In this section, 8 crystals that contain titanium were searched for one with a band gap of 3.60 eV to within 0.07 eV. The runs were made one after another with r2SCAN0 in the unnamed code.

Values of the mean nearest-neighbour distance, known for each candidate from earlier work, are given in the table below.

| candidate | structure | mean nearest-neighbour distance (Å) |
|---|---|---|
| Sr2TiPtO6 | I4/m | 2.0705 |
| TiSnO4 | I4_1md | 1.9574 |
| TiZnCuAgS4 | I-4 | 2.3205 |
| Ti2PdPtGe2 | P-4m2 | 2.5473 |
| TiPtGe | half-Heusler | 2.5581 |
| Ca2TiPtO6 | I4/m | 2.0255 |
| SrCaTiPtO6 | I-4 | 2.0465 |
| TiPdGe | half-Heusler | 2.5442 |

Among crystals that contain titanium, a larger mean nearest-neighbour distance had mostly gone with a smaller band gap in earlier results. The choice of candidates followed this trend.

The first crystal calculated was TiPtGe. Its band gap came out at 2.47 eV. Since the result was too low, the search moved to TiZnCuAgS4, a crystal with a smaller mean nearest-neighbour distance of 2.3205 Å. Its value was 2.60 eV. As the value was below the target, SrCaTiPtO6 was calculated next, having a smaller mean nearest-neighbour distance, 2.0465 Å. It gave 3.67 eV. This crystal was therefore the one sought, and the search ended after three runs.